At which pressure does the mean nearest-neighbour distance of Pd2Pt2Si3Ge (Pm) reach 2.417 Å, within 0.002 Å? We answer this with calculations using PET-OMat-S in UPET. Settings in between cannot be run. The allowed settings are 0, 5, 10, 15 and 20 GPa.

The first run is at 20 GPa. It gives 2.408 Å. The result so far is too low. We know that pressure usually brings the atoms closer together. So the next run uses 15 GPa. It gives 2.418 Å. This result matches 2.417 Å within the tolerance. So the search is complete. An interpolation between the runs puts exactly 2.417 Å at about 15.50 GPa.